Out of 11 crystals of three elements, one is sought whose band gap equals 1.13 eV within 0.20 eV. The band gap is computed candidate by candidate with HSE06 in VASP.

The table below lists the formation energy for each candidate. These values come from earlier calculations.

| candidate | formation energy (eV/atom) |
|---|---|
| Mg4Te3S (Cm) | -1.124 |
| KLi7O4 (P-43m) | -1.573 |
| Ba2SO (Cc) | -2.330 |
| NbCu3Se4 (I-42m) | -0.496 |
| SrCa2Te3 (C2/c) | -1.866 |
| Sn4Se7S (R3m) | -0.385 |
| Zn2TeSe (P-4m2) | -0.720 |
| Zn3HgSe4 (Cm) | -0.708 |
| ZnSiAs2 (I-42d) | -0.290 |
| SrHfO3 (I4/mcm) | -3.549 |
| Sn2PbSe3 (P-3m1) | -0.463 |

In crystals of three elements, the band gap and the formation energy have mostly varied in opposite directions in earlier results. The search relies on this tendency when choosing candidates.

The first candidate is Sn2PbSe3. Its band gap comes out as 0.00 eV. The result is below the target. Moving to a lower formation energy leads to Mg4Te3S, whose formation energy is -1.124 eV/atom. The calculation gives 2.70 eV. The last two results define a straight line that meets the target at a formation energy near -0.740 eV/atom. The candidate Zn2TeSe, with -0.720 eV/atom, comes closest. The calculation gives 1.97 eV. Since the result is too high, a candidate with a higher formation energy is chosen. NbCu3Se4 has a formation energy of -0.496 eV/atom and gives 1.01 eV. This is the crystal that was looked for. No further candidate needs to be examined.